Which shear strain between [1-100] and [0001] gives Cu5Sn (R32) a mean nearest-neighbour distance of 2.598 Å, within 0.001 Å? To find out, we calculate the mean nearest-neighbour distance with r2SCAN in VASP 6.6.1 at several settings. We can carry out runs at 0, +0.75, +1.5 and +2.25 % and at no other settings.

Our first calculation is made at 0 %. It gives 2.606 Å. An extreme setting was used first, and it produced a value above what we want. The search can only go one way from there. The next run, with +0.75 %, gives 2.602 Å. A straight line through the last two runs reaches the target at about +1.50 %. The nearest setting available is +1.5 %, which gives 2.598 Å. This meets the tolerance, and no further runs are needed.